Picking one crystal from films that contain aluminium by its minimum direct gap

Goal: find which of 12 films that contain aluminium has a minimum direct gap of 1.769 eV, within 0.090 eV. The minimum direct gap is calculated for one candidate at a time with PBE in Quantum ESPRESSO 7.5.

Known mean nearest-neighbour distance of the candidates, taken from earlier calculations:

<table>
<tr><th>candidate</th><th>crystal structure</th><th>film</th><th>mean nearest-neighbour distance (Å)</th></tr>
<tr><td>NbAlO4(100)</td><td>C2/m</td><td>5.8 Å</td><td>1.856</td></tr>
<tr><td>AlInO3(010)</td><td>Cc</td><td>9.2 Å</td><td>1.811</td></tr>
<tr><td>AlB3N4(11-20)</td><td>P3m1</td><td>6.8 Å</td><td>1.550</td></tr>
<tr><td>Al5As2P3(100)</td><td>Imm2</td><td>4.0 Å</td><td>2.331</td></tr>
<tr><td>Al2Ga3P5(100)</td><td>I-4m2</td><td>7.8 Å</td><td>2.354</td></tr>
<tr><td>Al2O3(0001)</td><td>R-3c</td><td>8.7 Å</td><td>1.810</td></tr>
<tr><td>AlSb(110)</td><td>zinc blende</td><td>4.4 Å</td><td>2.636</td></tr>
<tr><td>Al3As2P(010)</td><td>Imm2</td><td>18.0 Å</td><td>2.413</td></tr>
<tr><td>Sc2AlN3(001)</td><td>Immm</td><td>18.5 Å</td><td>2.108</td></tr>
<tr><td>AlGaO3(0001)</td><td>R-3</td><td>8.9 Å</td><td>1.870</td></tr>
<tr><td>HfAl2PbO6(11-20)</td><td>P-3m1</td><td>3.5 Å</td><td>1.906</td></tr>
<tr><td>AlInP2(11-20)</td><td>–</td><td>8 Å, P at the surface</td><td>2.404</td></tr>
</table>

The choice follows earlier results for films that contain aluminium: those with a larger mean nearest-neighbour distance mostly have a smaller minimum direct gap.

The search begins with AlB3N4(11-20), whose minimum direct gap is 2.271 eV. The value lies above the target. A larger mean nearest-neighbour distance is called for, and Al2O3(0001), at 1.810 Å, gives 4.702 eV. For Al2O3(0001) the value moved away from the target, against the rule of thumb. The mean nearest-neighbour distance alone does not decide, and the search continues. Since the value is too high, AlSb(110) is tried next for its larger mean nearest-neighbour distance of 2.636 Å. It gives 1.572 eV. To raise the result, the next crystal has a smaller mean nearest-neighbour distance: Al3As2P(010), at 2.413 Å. Its calculation gives 1.525 eV. Against the rule of thumb, Al3As2P(010) moved the result away from the target. So the mean nearest-neighbour distance is not the only factor. Searching on. To raise the result, the next crystal has a smaller mean nearest-neighbour distance: Al5As2P3(100), at 2.331 Å. Its calculation gives 2.193 eV. A straight line through the last two results puts the target at a mean nearest-neighbour distance of about 2.383 Å. Of those left, AlInP2(11-20) comes nearest (2.404 Å) and gives 1.742 eV. Found after six runs: this crystal is within the tolerance of the target value.